Which strain along [010] under uniaxial stress gives AlGaO3 (C2/m) an effective hole mass of 3.813 mₑ? The tolerance is 0.090 mₑ. Runs with PBEsol in SIESTA 5.4.2 settle this. Before these calculations, all structures were relaxed with PBE. Only the settings -3, -1.5, 0, +1.5 and +3 % are available for runs.

Starting at 0 % gives a value of 4.667 mₑ. The value is too high. One run gives no direction. The second run, at +1.5 %, yields 4.746 mₑ. The last change made matters worse. The setting −1.5 % lies on the other side. It yields 4.103 mₑ. A linear estimate from the last two runs puts the target near −2.9 %. The run is made at −3 %, the closest setting. The result is 3.836 mₑ. This lies within the tolerance, and the search ends.